**Pressure needed to reach a target volume per atom for Pt (fcc)**

At which pressure does the volume per atom of Pt (fcc) reach 14.0 Å³, within 0.1 Å³? Calculations with LDA in VASP 6.6.1 answer this. Runs are possible only at 0, 5, 10 and 20 GPa.

With 10 GPa as the starting point, the value is 14.4 Å³.

The value so far is too high. Since pressure lowers the volume per atom, the next run moves to 20 GPa, which gives 14.0 Å³.

The target of 14.0 Å³ is met within the tolerance, and the search is complete after two runs.